For NbRu6Mo (P4/mmm), the biaxial strain in the (001) plane that brings the density to 11.083 g/cm³ within 0.020 g/cm³ was sought through calculations with PET-OMat-S in UPET 0.3.1. The settings available for the runs are limited to 0, +1, +2 and +3 %.

Initially, a value of 11.045 g/cm³ was obtained at +3 %. Because stretching a crystal usually lowers its density, a value that is too low indicates on which side the next setting should lie. Accordingly, +1 % was tried, with a result of 11.244 g/cm³. With the target enclosed by the runs at +1 % and +3 %, the setting +2 % was chosen in between. It yielded 11.145 g/cm³. No setting was found to meet the target. Results for +2 % and +3 %, which are adjacent among the available settings, enclose 11.083 g/cm³, yet both lie outside the tolerance. Linear interpolation places the target near +2.6 %. The closest result, 11.045 g/cm³, was obtained for +3 %.